The aim is to find the biaxial strain in the (001) plane at which MgZn2CdS4 (Pm) has a density of 3.63 g/cm³, to within 0.01 g/cm³. Calculations use PBE in VASP 6.6.1. Runs are possible only at -1.5, 0, +1.5 and +3 %.

The first run, at +3 %, gives 3.56 g/cm³. The last result is too low, and stretching a crystal usually lowers its density. The next setting is +1.5 %. It yields 3.63 g/cm³. This value is within the tolerance of the target. The search took two runs in total.